In this exercise we ask at which biaxial strain in its plane the film height of HfSnTe2Se2 (single layer) reaches 3.64 Å, within 0.01 Å. We answer it with PBE calculations in Quantum ESPRESSO. Keep in mind that results can be obtained for 0, +1.2, +2.4 and +4.8 % only, so those are the settings we can check.

As a starting point we take 0 %, which gives 3.71 Å. We began at one end of the range and got a value above the target. The search can only continue in one direction now. Trying +1.2 % gives 3.68 Å.

A straight line through the last two runs reaches the target at about +2.8 %. The nearest available setting is +2.4 %, and it gives 3.64 Å. This meets the target of 3.64 Å within the tolerance, which took three runs in all.